Using r2SCAN in VASP, we search for the biaxial strain in the (0001) plane at which the mean nearest-neighbour distance of TiNbAlC (P-6m2) comes to 2.310 Å, allowing a deviation of 0.001 Å. Our calculations admit no settings other than -0.8, 0, +0.8 and +1.6 %.

We begin at 0 % and obtain 2.317 Å.

The value so far is too high. Since stretching a crystal usually moves its atoms apart, the next run moves to −0.8 %, which gives 2.311 Å.

This meets the target 2.310 Å within the tolerance and ends the search after two runs.